Search over thickness of a hydrogen-capped film with (101) faces for a target band gap in C (I4/mmm)

The task for C (I4/mmm) is to find the thickness of a hydrogen-capped film with (101) faces that brings its band gap to 2.18 eV, within 0.03 eV, using LDA calculations in GPAW 26.7.0. We can run at 4.3, 6.5, 8.6 and 10.8 Å, with nothing in between.

Starting point 6.5 Å yields 2.37 eV.

Above target so far. To find out which way to go, the next run is at 10.8 Å and gives 2.07 eV.

The target lies between the results at 6.5 Å and 10.8 Å, so the next run is at 8.6 Å, between the two. It gives 2.19 eV.

That is within tolerance, so the search stops here.

Runs so far, in chronological order:

```
thickness (Å)  band gap (eV)
6.5                     2.37
10.8                    2.07
8.6                     2.19
```